### Matching a required band gap within a set of crystals that contain titanium

Among 17 crystals that contain titanium, one with a band gap of 0.41 eV (within 0.10 eV) is sought. Candidates are calculated one after the other with MS2 in GPAW 26.7.0.

From earlier calculations, mean nearest-neighbour distance is available for every candidate and is given in the table below.

```
candidate                  mean nearest-neighbour distance (Å)
TiSiO4 (Cmmm)                                           1.8303
TiMo (CsCl type)                                        2.7276
TiC (rock salt)                                         2.1633
TiO2 (P4_2/nmc)                                         1.8996
TiNiSn (half-Heusler)                                   2.5444
TiRhAs (half-Heusler)                                   2.5315
TiGaAu (half-Heusler)                                   2.6115
TiTaCo9W (P4mm)                                         2.4954
PbTiO3 (cubic perovskite)                               2.1296
TiTaSi (half-Heusler)                                   2.6487
BaTiO3 (Amm2)                                           2.0924
TiGeO4 (P-4m2)                                          1.8582
Ti3CN2 (P-3m1)                                          2.1268
CaTiO3 (cubic perovskite)                               2.0917
TiVSi2 (Cmmm)                                           2.5156
SrTiO3 (cubic perovskite)                               2.1196
TiN (WC type)                                           2.1472
```

Since earlier results for crystals that contain titanium show that a smaller band gap is mostly found together with a larger mean nearest-neighbour distance, the candidates were chosen accordingly.

Starting with TiO2, a value of 2.86 eV is found. As the result is above the target, TiNiSn was chosen next for its larger mean nearest-neighbour distance (2.5444 Å). This gives 0.43 eV. The search therefore stops here, since this is the crystal that was sought.